The aim is to find the pressure at which the band gap of Li2CuCl3 (P-3m1) equals 3.4 eV to within 0.1 eV. I use r2SCAN calculations carried out with VASP. The structures used here had been relaxed beforehand with PBEsol, a different method. Calculations were feasible at 0, 3, 6 and 9 GPa and at no other setting.

At 9 GPa, the first calculation yields 3.7 eV. I began at an extreme of the setting range and obtained a value above the target. That left settings on one side only, and I continued with 3 GPa, which yielded 3.4 eV. This matches the target of 3.4 eV within the tolerance, so I stopped the search after two runs.